For 12 cadmium-doped crystals, the change in volume per atom is calculated successively with PBEsol in VASP until one is found with a value of 2.56 %, within 0.10 %. For each candidate the distance to the site's neighbours is known from prior calculations, as set out below.

```
candidate,crystal structure,defect,mean distance to neighbours (Å)
Al3Ga2InAs6,Cm,"Cd-doped, cell of 24 atoms",2.60
KNbO3,R3m,"Cd-doped, cell of 35 atoms",2.79
Ta6AgAu,Pm-3,"Cd-doped, cell of 32 atoms",2.92
Al3GaAs2P2,Cm,"Cd-doped, cell of 32 atoms",2.53
Ga2HgSe4,I-4,"Cd-doped, cell of 35 atoms",2.64
ScAl4InN6,Cm,"Cd-doped, cell of 36 atoms",2.18
MgAg3,I4/mmm,"Cd-doped, cell of 32 atoms",2.90
Al2Pt,antifluorite,"Cd-doped, cell of 24 atoms",2.67
AuPd,R-3m,"Cd-doped, +0.8% biaxial strain in the (0001) plane, cell of 32 atoms",2.82
GaIn2AsP2,Imm2,"Cd-doped, cell of 30 atoms",2.58
Ni3Pb2S2,R-3m,"Cd-doped, cell of 28 atoms",2.80
Ta6ZnNi,Pm-3,"Cd-doped, cell of 32 atoms",2.92
```

Prior results for cadmium-doped crystals suggest that the change in volume per atom is mostly smaller where the distance to the site's neighbours is larger, and the search makes use of this relation. The initial candidate, Cd-doped Ta6ZnNi, gives a value of 0.97 %. As the result is too low, Cd-doped Ga2HgSe4 is chosen next, its distance to the site's neighbours of 2.64 Å being smaller. It produces -0.03 %. The result for Cd-doped Ga2HgSe4 moved away from the target, contrary to the rule of thumb, which shows that the distance to the site's neighbours does not determine the outcome alone. The search continues nonetheless. Since the value falls short of the target, the search turns to a crystal with a smaller distance to the site's neighbours, namely Cd-doped ScAl4InN6 (2.18 Å). The result is 2.52 %. This crystal thus satisfies the condition of the search, which ends here.